Calculations with CHGNet 0.3.0, carried out in the chgnet package, are used to find the biaxial strain in the (0001) plane at which SiC (P6_3mc) has a volume per atom of 10.326 Å³, to within 0.040 Å³. At settings other than -3, -1.5, 0, +1.5 and +3 %, no runs could be done.

The calculation at 0 % serves as a starting point and gives 10.499 Å³. It is known that stretching a crystal usually gives it more volume. With the current value too high, the search therefore moves to -3 %, where the result is 10.152 Å³.

Drawing a straight line through the two most recent results gives an estimate of about -1.5 %. At the nearest available setting, -1.5 %, the value is 10.319 Å³. The result therefore agrees with the target of 10.326 Å³ within the tolerance, and no further run is needed.